We seek a crystal among 12 crystals that contain magnesium with an elastic constant C13 of 42.2 GPa, within 3.0 GPa. The elastic constant C13 is computed for one candidate at a time. The calculations use SevenNet-0 in SevenNet. Earlier calculations give the mean nearest-neighbour distance of each candidate. The table lists these values.

```
candidate	mean nearest-neighbour distance (Å)
MgMn2F6 (P-3m1)	2.186
La6MgInC2 (P4/mmm)	2.843
Mg2SiGeO6 (R3)	1.868
MgCd2CoO4 (P3m1)	2.061
Mg7HgTe2S6 (P3m1)	2.513
MgZn5O6 (R3)	1.997
MgZn4S5 (R3m)	2.366
Mg6TeSeS4 (P3m1)	2.509
MgScGaO4 (R3m)	1.991
Mg2ZrSiO6 (R3)	1.900
MgZnSi2O6 (R3)	1.827
MgMnS2 (R3m)	2.436
```

We limit the rule to crystals that contain magnesium. For these, earlier results show that a larger mean nearest-neighbour distance mostly means a lower elastic constant C13. The next candidate is chosen accordingly.

We start with MgMnS2. The result is 35.6 GPa. Too low. The next candidate needs a smaller mean nearest-neighbour distance. We take MgZn4S5, at 2.366 Å. The result is 41.4 GPa. This matches the target of 42.2 GPa. The crystal sought is found after two runs.